At what share of S replaced by Se does the lattice parameter a of K2S3 (Cmc2_1) come to 7.556 Å, within 0.020 Å? Calculations with r2SCAN+D3(BJ) in the unnamed plane-wave code answer this. The available settings are limited to 0, 33.3, 50, 83.3 and 100 %.

The first run, at 50 %, gives 7.442 Å. Too low so far. To see which way the value moves, we make a second run at 83.3 %, which gives 7.563 Å.

This is close enough to the target, and no further runs are needed. If we interpolate between the runs, the value would be exactly 7.556 Å at roughly 81.4 %.